**Selecting from crystals of four elements by their formation energies**

The target is a formation energy of -1.7112 eV/atom, with a tolerance of 0.0800 eV/atom, and the candidates are 12 crystals of four elements. Their formation energy is calculated one by one with r2SCAN in the unnamed plane-wave code.

Earlier calculations give the mean nearest-neighbour distance for each candidate, as shown in the following table.

| candidate | mean nearest-neighbour distance (Å) |
|---|---|
| Cs2SnI5Br (I4mm) | 3.1073 |
| ZrAl2PbO6 (R32) | 1.9724 |
| Zr2HfTiS8 (P-4m2) | 2.5042 |
| SrCoGe2O6 (C2/c) | 1.8508 |
| Cd6TeSeS4 (P3m1) | 2.5762 |
| CdCu2SnTe4 (Aem2) | 2.6211 |
| HfTi2TaN4 (I-4m2) | 2.1582 |
| AlAsPN (Pmm2) | 2.0831 |
| Zn4CdTeSe4 (R3m) | 2.4964 |
| ScZrAg5Hg (Amm2) | 2.9294 |
| CuAu2Pd3Sn2 (Pmm2) | 2.8039 |
| TaNbTe5Se3 (P1) | 2.7636 |

For crystals of four elements, it is known from earlier results that the mean nearest-neighbour distance and the formation energy mostly rise together: those with a larger mean nearest-neighbour distance tend to have a higher formation energy. This served as a guide in choosing. The first candidate is CuAu2Pd3Sn2, and its formation energy comes out as -0.2504 eV/atom. This is too high, so a crystal with a smaller mean nearest-neighbour distance is tried next: HfTi2TaN4, whose mean nearest-neighbour distance is 2.1582 Å. It gives -1.6956 eV/atom. This meets the target: HfTi2TaN4 has a value of -1.6956 eV/atom, close enough to -1.7112 eV/atom, found after two runs.